The question was which share of Al replaced by Pb brings the lattice parameter a of Al5GaAs6 (Cm) to 15.012 Å, give or take 0.020 Å. I answered it with PET-OMat-S runs in UPET. Keep in mind that the settings are limited to 0, 6.67, 10 and 20 %.

The starting point was 20 %, which gave 15.403 Å.
The value from the first run was too high, and that run already used an extreme setting. So the search can only go one way. 10 % comes next and gives 15.180 Å.
A linear estimate from the last two runs puts the target near 2.5 %. I used 0 %, the closest setting available. The result was 15.026 Å.
This lies within the tolerance of the target. The search took three runs.